The question addressed here was at which biaxial strain in the (100) plane the Fermi velocity of YSi (Cmcm) would equal 4.53 ×10⁵ m/s to within 0.01 ×10⁵ m/s. It was answered with MS2 calculations in VASP 6.6.1. Prior to these calculations, the structures were relaxed with PBE. The grid of settings comprised -2.4, -1.2, 0, +1.2 and +2.4 % only.

The initial setting was 0 %, giving 4.61 ×10⁵ m/s. The value was too high. To establish which way to proceed, a second run was carried out at -2.4 %, with the result 4.68 ×10⁵ m/s. The straight line through the previous two runs crossed the target at about +2.7 %. At +2.4 %, the setting nearest to this, the value was 4.41 ×10⁵ m/s. The runs at 0 % and +2.4 % lay on either side of the target. The next calculation, at +1.2 %, gave 4.53 ×10⁵ m/s. This lay close enough to the target of 4.53 ×10⁵ m/s, and the search stopped after four runs.